Determination of the strain along [010] under uniaxial stress required for a target transverse strain in HfTiCN (Cm)

The strain along [010] under uniaxial stress at which the transverse strain of HfTiCN (Cm) reaches -0.35 %, within 0.03 %, was determined from PET-OMAD-S calculations performed with UPET 0.3.1. No runs are possible at settings other than -1.5, -0.75, +0.75 and +1.5 %.

At -1.5 %, a value of 0.35 % was obtained. The value obtained so far was too high. Since a crystal that is stretched in one direction usually shrinks across it, the search moved to -0.75 %, which gave 0.18 %. A linear estimate from the previous two runs suggests +1.59 %. Accordingly, +1.5 % was chosen as the nearest available setting, yielding -0.35 %. The deviation from the target of -0.35 % is smaller than the tolerance, and the search was stopped at this point.

A complete list of the runs, given in the order of execution, is provided in the table below.

```
strain (%),transverse strain (%)
-1.5,0.35
-0.75,0.18
1.5,-0.35
```